The aim was to find, among 10 crystals that contain oxygen, a crystal with a minimum direct gap of 1.84 eV within 0.09 eV. Calculations used HLE17 in VASP, one candidate after another. The crystal structures had been relaxed beforehand with HSE06.

For each candidate, the table gives the known mean atomic mass.

<table>
<tr><th>candidate</th><th>mean atomic mass (u)</th></tr>
<tr><td>Au2MoO4 (spinel)</td><td>79</td></tr>
<tr><td>Bi2SeO2 (I4/mmm)</td><td>106</td></tr>
<tr><td>InCuSi2O6 (R3)</td><td>33</td></tr>
<tr><td>LaNbO4 (C2/c)</td><td>49</td></tr>
<tr><td>Ba2HfTiO6 (P4/mmm)</td><td>60</td></tr>
<tr><td>LaAlO3 (cubic perovskite)</td><td>43</td></tr>
<tr><td>BaCu2O2 (I4_1/amd)</td><td>59</td></tr>
<tr><td>ZrO2 (P2_1/c)</td><td>41</td></tr>
<tr><td>SiO2 (P3_221)</td><td>20</td></tr>
<tr><td>Ag2MoO4 (spinel)</td><td>54</td></tr>
</table>

Among crystals that contain oxygen, a higher mean atomic mass mostly goes with a smaller minimum direct gap, according to earlier results. This trend guided the search.

The first calculation, for LaAlO3, gives 2.59 eV.

The value is too high. The next candidate, Ag2MoO4, has a higher mean atomic mass of 54 u and gives 3.39 eV.

The result for Ag2MoO4 runs against the expected trend. So the mean atomic mass does not fully determine the outcome. To lower the result, we chose Au2MoO4, whose mean atomic mass is higher (79 u). This gives 1.83 eV.

Its value matches 1.84 eV within the tolerance, so this crystal is the one we looked for.